We're looking among 9 crystals that contain cobalt for one with a longitudinal speed of sound of 5.08 km/s, give or take 0.05 km/s. Each candidate is calculated with PET-OMat-S in UPET 0.3.1, one after the other. For each candidate the mean atomic mass is already available, as listed below.

| candidate | structure | mean atomic mass (u) |
|---|---|---|
| MnFeCo | I4mm | 57 |
| TiCoP | half-Heusler | 46 |
| TaAlCoRu | P4mm | 92 |
| FeCo3Ni | Cm | 58 |
| Co2NiAg | P4mm | 71 |
| CoSnO3 | R3c | 45 |
| Co4WMo | P-6m2 | 86 |
| CoCu3 | Pmmm | 62 |
| Co2NiIr | P3m1 | 92 |

So for crystals that contain cobalt, the earlier results suggest a rule: when the mean atomic mass is higher, the longitudinal speed of sound is mostly lower. We use that to pick candidates.

The first candidate is MnFeCo, which gives 5.23 km/s. The value is above the target, so we move to CoCu3, with its higher mean atomic mass of 62 u. It gives 5.08 km/s. That is within the tolerance, so this crystal is the one we were looking for, found after two runs.